Searching among crystals that contain cobalt for a target density of states near the Fermi level

The question in this part is which of 13 crystals that contain cobalt has a density of states near the Fermi level of 1.016 states/eV per atom, within 0.030 states/eV per atom, where the density of states near the Fermi level is calculated for one candidate at a time with WC in SIESTA. All calculations were done on structures that had previously been relaxed with PBE.

The following table gives the mean atomic mass of each candidate, which was known before the search.

| candidate | structure | mean atomic mass (u) |
|---|---|---|
| ZnCo3Si5 | P3m1 | 43 |
| FeCo | CsCl type | 57 |
| CoAg2Ru | Heusler | 94 |
| AlCoCu | P3m1 | 50 |
| ScTaCo2 | P4/mmm | 86 |
| LaCoO3 | R-3c | 49 |
| Co3Pd | P-6m2 | 71 |
| Hf3Co3Si2Ge | P-62m | 93 |
| CoNi2Cu2 | I4/mmm | 61 |
| TiAl4Co2Mo | Pmm2 | 46 |
| Fe3Co2Ni | Cmmm | 57 |
| ZrHfCo6B | P4mm | 70 |
| Al2CoNi2 | I4/mmm | 46 |

Earlier results for crystals that contain cobalt show that those with a higher mean atomic mass mostly also have a higher density of states near the Fermi level, and this trend was used to guide the choice of candidates. The first calculation was done for CoAg2Ru, and the result is 1.173 states/eV per atom. This is too high, so the next candidate should have a lower mean atomic mass: ScTaCo2, with a mean atomic mass of 86 u, which gives 1.023 states/eV per atom. As this falls within the allowed deviation from 1.016 states/eV per atom, this crystal is the one that was sought, and the search stopped here.